We look for the pressure that brings the lattice parameter c of AlGa3B2N6 (Cm) to 6.98 Å, with a tolerance of 0.01 Å, using PBEsol calculations in VASP. The set of available settings is limited to 0, 4, 8 and 12 GPa.

At 0 GPa, the first calculation gives 7.01 Å.

The current value is too high, and pressure usually shortens the lattice parameters. This points towards 4 GPa, where the result is 6.98 Å. The run at 4 GPa gives 6.98 Å, close enough to 6.98 Å. The search is complete after two runs.